The task: find which of 13 crystals that contain aluminium reaches a band gap of 0.728 eV, within 0.100 eV, calculating one candidate at a time with LAK in VASP 6.6.1. Before these calculations, all structures had been relaxed with PBE.

Each candidate comes with a known mean atomic mass, listed below.

<table>
<tr><th>candidate</th><th>mean atomic mass (u)</th></tr>
<tr><td>TiAl2PbO6 (Imm2)</td><td>40.5</td></tr>
<tr><td>TiAlCoCu (Pmmm)</td><td>49.3</td></tr>
<tr><td>AlBiO3 (Pmm2)</td><td>56.8</td></tr>
<tr><td>AlGaSbAs (Pc)</td><td>73.3</td></tr>
<tr><td>SrZrAl2O6 (R32)</td><td>32.9</td></tr>
<tr><td>Mn2AlP (P2_1)</td><td>42.0</td></tr>
<tr><td>Al2Ga2SbN3 (P3m1)</td><td>44.6</td></tr>
<tr><td>La2AlFeO6 (I4/m)</td><td>45.7</td></tr>
<tr><td>Sc5AlN6 (C2/m)</td><td>28.0</td></tr>
<tr><td>AlGa3Bi4 (P-43m)</td><td>134.0</td></tr>
<tr><td>AlGaInN3 (Cm)</td><td>42.3</td></tr>
<tr><td>LiZr2AlO6 (Pmm2)</td><td>31.2</td></tr>
<tr><td>Zn3AlPt3Sn (Amm2)</td><td>115.9</td></tr>
</table>

Earlier results for crystals that contain aluminium show that those with a higher mean atomic mass mostly have lower values of band gap. This guides the choice.

The first candidate is AlGaInN3, with a band gap of 1.901 eV. This is above the target. A candidate with a higher mean atomic mass should help, and AlGaSbAs has one, at 73.3 u. Its result is 0.765 eV. That meets the target of 0.728 eV, and the search stops after two runs.